Mean nearest-neighbour distance among crystals that contain bismuth

Calculations with r2SCAN in the unnamed code, done one candidate at a time, are used to find which of 16 crystals that contain bismuth has a mean nearest-neighbour distance of 2.924 Å within 0.030 Å. Known values of mean atomic mass for all candidates are listed below.

```
candidate            mean atomic mass (u)
TaPb2BiO6 (Amm2)                    90.03
Ni4Sn2BiSb (I4/mmm)                100.37
AlGa3Bi3P (Pmm2)                   111.76
SrTiBi2O6 (P4/mmm)                  64.94
NaZr2BiO6 (R3)                      51.04
Sr2ZnBiP (P2_1/m)                   96.11
AlBiO3 (R3c)                        56.79
Ba2TaBiO6 (Fm-3m)                   76.06
Ca4BiAsO (I4mm)                     65.74
AlGa3Bi3N (Pmm2)                   109.64
CdSiBi2 (I-42d)                    139.61
ScGeBiTe4 (I-4m2)                  119.57
SrBiIO2 (Cmcm)                      91.10
Ga4BiSbAsP (Cm)                     89.44
NaBiS2 (R-3m)                       74.02
Ba2PbBiO6 (C2/m)                    78.68
```

Among crystals that contain bismuth, a higher mean atomic mass has mostly gone with a larger mean nearest-neighbour distance in earlier results, and the search uses this to choose.

For Ni4Sn2BiSb, the first candidate, the calculation gives 2.600 Å. Since the result falls short of the target, ScGeBiTe4 follows, its mean atomic mass being higher at 119.57 u. The result is 2.940 Å. This is the crystal the search was looking for, found after two runs.